Adjustment of biaxial strain in the (100) plane for a prescribed volume per atom of ZrGeO4 (I4_1/a)

At which biaxial strain in the (100) plane does the volume per atom of ZrGeO4 (I4_1/a) reach 10.43 Å³, within 0.02 Å³? This is determined by calculations with rigid-ion Morse in LAMMPS. No settings other than -1.6, -0.8, 0, +0.8 and +1.6 % were considered in the calculations.

A first run is made at 0 %. It gives 10.54 Å³.

The next run used -0.8 %, which gave 10.42 Å³. This setting was chosen on the side indicated by physics, since stretching a crystal usually gives it more volume and the preceding value was too high.

The deviation from the target is within the tolerance. The search was therefore closed.

Interpolation between the runs places the exact value of 10.43 Å³ at about -0.733 %.